The bulk modulus of crystals that contain boron and the search for a match

Calculations with PBE, run in Quantum ESPRESSO, are used here to find which of 12 crystals that contain boron has a bulk modulus of 112 GPa, within a tolerance of 10 GPa, testing one candidate at a time. The starting point is the mean nearest-neighbour distance of each candidate, which earlier calculations have already supplied:

| candidate | structure | mean nearest-neighbour distance (Å) |
|---|---|---|
| Ga3BP4 | P-43m | 2.176 |
| B4PN3 | Cm | 1.626 |
| In2BAs2P | I-4m2 | 2.389 |
| AlB2AsP2 | P3m1 | 2.044 |
| Al2B3PN4 | Imm2 | 1.761 |
| In3BP4 | P-43m | 2.255 |
| BN | wurtzite | 1.567 |
| Li3InB | Pm-3m | 2.349 |
| B4P3N | P-43m | 1.796 |
| MgB2 | P6/mmm | 2.014 |
| LiBF4 | P-43m | 1.515 |
| B2PN | R3m | 1.694 |

Among crystals that contain boron, a larger mean nearest-neighbour distance has mostly gone together with a lower bulk modulus in earlier results, and the search makes use of this.

The first candidate is BN, whose bulk modulus comes out at 372 GPa. To bring the value down toward the target, we take Li3InB, with a larger mean nearest-neighbour distance of 2.349 Å. Its result is 29 GPa. Joining the last two results with a straight line points to a mean nearest-neighbour distance near 2.160 Å. The closest remaining candidate is Ga3BP4, at 2.176 Å, which yields 91 GPa. A linear estimate from the two latest results suggests a mean nearest-neighbour distance of roughly 2.117 Å. Among those not yet tried, AlB2AsP2 is nearest, with 2.044 Å. Its result is 111 GPa. The target of 112 GPa has now been reached closely enough, and this crystal ends the search after four runs.